I looked for the pressure that brings the volume per atom of KLiTa2O6 (R32) to 11.39 Å³, within 0.03 Å³, using PBEsol in VASP and trying one setting after another. Runs are possible only at 0, 2, 4 and 8 GPa, so that is the set of settings to choose from.

At 0 GPa, the first calculation came out at 12.00 Å³.

The value so far was too high, and since pressure lowers the volume per atom, the next setting had to lie on the side that corrects this. I chose 2 GPa, which gave 11.82 Å³.

From a linear estimate based on the last two runs, the target should lie near 6.8 GPa, so I went to the nearest available setting, 8 GPa, and got 11.38 Å³.

Since this lies within the tolerance, the search was complete after three runs.

All of the runs described so far are listed below, from first to last.

```
pressure (GPa)	volume per atom (Å³)
0	12.00
2	11.82
8	11.38
```